The task is to find the biaxial strain in the (001) plane at which the density of Ti3Nb2N5 (Immm) reaches 6.46 g/cm³, within 0.01 g/cm³, using r2SCAN calculations in VASP 6.6.1. Runs are possible at -1, 0, +1 and +2 % only, so the answer has to be one of these settings.

Starting at +1 %, the calculation gives 6.54 g/cm³. It is known that stretching a crystal usually lowers its density. With the current value too high, this points to +2 %, and the result there is 6.46 g/cm³. Here the target of 6.46 g/cm³ is met within the tolerance, after two runs in total.